The question is which of 14 films that contain cadmium reaches a band gap of 2.25 eV, within 0.10 eV. I compute the candidates one by one with PBEsol in the unnamed code. The mean nearest-neighbour distance of each candidate is known from earlier calculations and is listed below.

| candidate | crystal structure | film | mean nearest-neighbour distance (Å) |
|---|---|---|---|
| CdGeAs2(110) | – | 8 Å, As at the surface | 2.4591 |
| CdGeAsP(11-20) | R3m | 8.1 Å | 2.4068 |
| ZnCd2HgO4(11-20) | P3m1 | 5.2 Å | 1.9990 |
| HfCd(110) | P4/nmm | 4.3 Å | 2.9641 |
| Zn2CdSe2S(11-20) | P3m1 | 4.0 Å | 2.3414 |
| Nb5Zn6Cd9(111) | – | 12 Å, Zn at the surface | 2.8363 |
| ZnCdHg4Se6(010) | Cm | 19.2 Å | 2.5489 |
| Cd4HgTe4Se(100) | Imm2 | 4.5 Å | 2.6778 |
| GaCdSbSe(11-20) | R3m | 6.5 Å | 2.5308 |
| MgCdSeS(11-20) | P3m1 | 12.5 Å | 2.4682 |
| Sc2CdCu3Si3(10-10) | – | 11 Å, Cd at the surface | 2.5204 |
| ZnBe2CdTe3Se(010) | Cm | 4.1 Å | 2.3335 |
| Zn2CdHgS4(11-20) | P3m1 | 3.9 Å | 2.2919 |
| MgCd3Te4(11-20) | R3m | 6.9 Å | 2.7590 |

For films that contain cadmium, a larger mean nearest-neighbour distance has mostly gone with a smaller band gap in earlier results, and this guided my choice.

For Nb5Zn6Cd9(111), the first candidate, I get 0.00 eV. Too low, so next comes Zn2CdHgS4(11-20) with a smaller mean nearest-neighbour distance of 2.2919 Å, giving 2.39 eV. The last two results, joined by a straight line, suggest a mean nearest-neighbour distance of about 2.3238 Å. I take ZnBe2CdTe3Se(010) (2.3335 Å) as the nearest candidate left and get 2.64 eV. Contrary to the rule of thumb, ZnBe2CdTe3Se(010) took the value further from the target. The mean nearest-neighbour distance clearly does not decide everything, and I go on. Since the value is above the target, I choose CdGeAsP(11-20), whose mean nearest-neighbour distance is larger at 2.4068 Å. Its result is 0.20 eV. A linear estimate from the last two results points to a mean nearest-neighbour distance near 2.3452 Å. The closest remaining candidate is Zn2CdSe2S(11-20), at 2.3414 Å, which gives 2.27 eV. This crystal meets the target of 2.25 eV, which ends the search.